Screening crystals of space group Cm for a target minimum optical phonon frequency

Here we search for a minimum optical phonon frequency of 103.3 cm⁻¹, within 3.0 cm⁻¹, among 13 crystals of space group Cm. Candidates are calculated one at a time with PET-OMat-S in UPET 0.3.1.

The table below lists the bulk modulus for each candidate, taken from earlier calculations.

| candidate | bulk modulus (GPa) |
|---|---|
| Ni3Sn2Sb2 | 97.98 |
| NiIr2RuSi8 | 167.69 |
| Ge6Te5Se | 29.47 |
| TaNb5As3P3 | 175.55 |
| Ga5Sb4As | 46.09 |
| TaAl6Cu2Mo2 | 136.67 |
| GePb2C | 39.53 |
| Si6Ge3C | 87.25 |
| AlGa2SbAs2 | 55.61 |
| CaMg2Al2 | 38.28 |
| VW3Si7Ge | 196.45 |
| Co2Ni3Cu2 | 179.68 |
| NbAsI | 27.07 |

To choose the next candidate, we use a trend seen in earlier results for crystals of space group Cm: those with a higher bulk modulus mostly have a higher minimum optical phonon frequency. We start with Ge6Te5Se. Its minimum optical phonon frequency is 34.0 cm⁻¹. Too low. Next is TaNb5As3P3, whose bulk modulus is higher, at 175.55 GPa. Its result is 105.7 cm⁻¹. That meets the target of 103.3 cm⁻¹ within the tolerance, so this is the crystal we wanted.